Adjusting pressure to reach a set mean nearest-neighbour distance for MgZn2O3 (P3m1)

The aim is to find the pressure at which the mean nearest-neighbour distance of MgZn2O3 (P3m1) comes to 1.994 Å, within 0.001 Å, using PBE calculations in GPAW. The accessible settings are limited to 0, 2, 4 and 6 GPa, and no intermediate values can be run.

The first run, at 2 GPa, gives 1.984 Å. Because pressure usually brings the atoms closer together, a value that is too low indicates which side to search next. The choice is 0 GPa, giving 1.994 Å. Here the result falls within the tolerance, which concludes the search.